Runs with PET-OMat-S in UPET were used to locate the biaxial strain in the (110) plane at which the in-plane stress of Nb3Al (Pm-3n) equals −0.80 GPa to within 0.10 GPa. We can run the calculations at -1, -0.5, +0.5 and +1 % and at no other setting.

I started at +1 %, which gives 1.32 GPa.

So far the value is too high. The next setting follows from the fact that more stretching needs more tensile stress, which points to +0.5 %. Its result is 0.69 GPa.

Drawing a straight line through the last two results gives roughly −0.68 %. The next run is at −0.5 %, the nearest available setting, and gives −0.76 GPa.

That meets the target within the tolerance, and the search ends there.